This section searches 14 crystals of three elements for one whose transverse speed of sound is 4.014 km/s, within 0.100 km/s. Each candidate is calculated in turn with HSE06 in VASP 6.6.1. The following table lists the candidates and their mean atomic masses, which are already known.

| candidate | structure | mean atomic mass (u) |
|---|---|---|
| CdSiSb2 | I-42d | 96.00 |
| MgCdSe2 | P-4m2 | 73.66 |
| TaAgO3 | cubic perovskite | 67.36 |
| HfIrSb | half-Heusler | 164.16 |
| CaGeO3 | cubic perovskite | 32.14 |
| CuScO2 | R-3m | 35.12 |
| Mg4Te3S | Cm | 64.01 |
| MgCdTe2 | P-4m2 | 97.98 |
| MgGa2O4 | spinel | 32.54 |
| YBiO3 | P-3m1 | 69.18 |
| CaSiO3 | cubic perovskite | 23.23 |
| GaInP2 | P3m1 | 61.62 |
| AlCuSe2 | I-42d | 62.12 |
| Mg4TeS3 | Cm | 40.12 |

Since earlier results for crystals of three elements show that those with a higher mean atomic mass mostly have a lower transverse speed of sound, the mean atomic mass of each candidate offered a guide to where its transverse speed of sound would lie.

Starting with HfIrSb, the calculation gives 2.531 km/s. This is below the target, and MgCdTe2 is chosen next for its lower mean atomic mass of 97.98 u. It yields 1.728 km/s. Contrary to the rule of thumb, MgCdTe2 lies further from the target, which shows that the mean atomic mass alone does not decide the result. The search goes on. With the value too low, a candidate with a lower mean atomic mass follows. MgGa2O4, whose mean atomic mass is 32.54 u, gives 4.065 km/s. This is the crystal sought, since its result meets the target of 4.014 km/s.